Of 14 crystals of three elements, we looked for one with an effective electron mass of 0.32 mₑ to within 0.05 mₑ, calculating the effective electron mass with r2SCAN in the unnamed plane-wave code for one candidate at a time. Structural relaxation had been done separately, with PBEsol.

The table below lists the minimum direct gap of each candidate from earlier calculations.

```
candidate         minimum direct gap (eV)
ZnSiO3 (Cm)                           1.7
CdZnS2 (P3m1)                         1.8
Ge3CO8 (C2)                           4.1
Zr4HfO10 (R-3m)                       4.3
ZnCdSe2 (P3m1)                        1.3
Zn5Te3S2 (R3m)                        0.8
AlGa4P5 (R3m)                         2.2
Bi4SeS5 (P2_1/m)                      1.4
GaIn4P5 (R3m)                         0.9
YNbO4 (P2_1)                          3.3
VGaC2 (Cm)                            0.8
GaAlP2 (Pmc2_1)                       1.9
Ga4InAs5 (R3m)                        0.5
ZnPb6Se7 (R-3m)                       0.5
```

The choice was guided by earlier results for crystals of three elements: a larger minimum direct gap mostly went with a larger effective electron mass. For the first candidate, Ga4InAs5, the effective electron mass came out as 0.04 mₑ. This was too low, so the next candidate had a larger minimum direct gap: ZnCdSe2, at 1.3 eV. It gave 0.11 mₑ. The linear estimate pointed to a minimum direct gap of about 3.7 eV. Among the remaining candidates, Ge3CO8 was nearest with 4.1 eV, and it gave 0.49 mₑ. Too high: the next choice was AlGa4P5, whose minimum direct gap was smaller at 2.2 eV. The result was 0.41 mₑ. The value exceeded the target, so we moved to a smaller minimum direct gap and took GaAlP2 (1.9 eV), which gave 0.31 mₑ. This was the crystal the search had been looking for, found after five runs.